The task: among 12 crystals that contain mercury, find one with a minimum direct gap of 0.570 eV, within 0.050 eV. Each candidate is calculated in turn with PBEsol in VASP.

The volume per atom of every candidate is known from earlier calculations. Here they are.

```
candidate           volume per atom (Å³)
MgHgSe2 (R3m)                      27.54
Zn5HgS6 (Pm)                       20.17
Zn3Hg2Te5 (I-4m2)                  30.49
BeHgS2 (P-4m2)                     19.12
CaHgF4 (Cmmm)                      16.28
HgPb3Te4 (R3m)                     41.91
Cd6HgPbSe8 (Pm)                    29.47
HfCu2HgS4 (I-42m)                  20.59
Hg6Pb2Te6SeS (R3m)                 33.44
Cd2HgSeS2 (Imm2)                   26.14
Ba2CdHgS4 (Pmn2_1)                 26.60
HgSe (P3_221)                      25.41
```

We can use a trend here. Earlier results for crystals that contain mercury show that the minimum direct gap is mostly smaller where the volume per atom is larger. This points to the next candidate. Candidate one is Ba2CdHgS4. Its calculated minimum direct gap is 1.384 eV. The value is above the target. Next is Hg6Pb2Te6SeS, with a larger volume per atom of 33.44 Å³. It gives 0.586 eV. It meets the tolerance. This crystal is the answer, found after two runs.